A search was made for the strain along [0001] under uniaxial stress that brought the effective hole mass of Al2B3N5 (R3m) to 1.07 mₑ, within 0.01 mₑ, using calculations with PBEsol in VASP. No settings other than -1.5, 0, +1.5 and +3 % could be used for the runs.

The first run, at 0 %, gave 1.01 mₑ. Being too low, the result called for a second run, since one run alone did not indicate the direction. At +3 %, the value was 0.96 mₑ. The change had been in the wrong direction, so a run at -1.5 %, on the other side, followed and gave 1.07 mₑ. This met the target of 1.07 mₑ within the tolerance, and no further runs were made.